Objective: the biaxial strain in the (10-10) plane at which CdSe (wurtzite) has a volume per atom of 28.7 Å³, to within 0.1 Å³. Method: mBEEF as implemented in VASP 6.6.1. Calculations are available only at the following settings: -2, -1, 0, +1 and +2 %.

The search starts at -1 %, giving 29.0 Å³.

The result so far is too high. Given that stretching a crystal usually gives it more volume, -2 % is chosen next and yields 28.7 Å³. This agrees with the target within the tolerance. The search ends after two runs.